I wanted to find which of 12 crystals that contain tantalum has a density of 9.5 g/cm³, within 0.3 g/cm³, calculating the density for one candidate at a time with PET-OMAD-S in UPET.

Known mean atomic mass of the candidates:

| candidate | mean atomic mass (u) |
|---|---|
| BaTaO3 (cubic perovskite) | 73 |
| Ta5NbSb2 (P-4m2) | 155 |
| Ta5WN3 (Cm) | 126 |
| ScTaGePb3 (C2) | 153 |
| TiTaVN3 (Imm2) | 54 |
| TaNbP2 (P-6) | 84 |
| TaAl7Rh3W (P312) | 72 |
| TiTaN2 (P4/mmm) | 64 |
| Ta3VC2N2 (P3m1) | 81 |
| Hf2TaNbC4 (Imm2) | 85 |
| Ta4BC (P4/nbm) | 124 |
| Ta5NbN3 (Cm) | 116 |

For crystals that contain tantalum, earlier results show that a higher mean atomic mass mostly goes with a higher density, and I choose the next candidate on that basis.

I began with Ta5NbN3, whose density I calculated as 14.6 g/cm³. Since the value exceeds the target, I took TiTaVN3, whose mean atomic mass is lower at 54 u. The result was 9.4 g/cm³. This is the crystal the search was meant to find, and no further candidates need checking.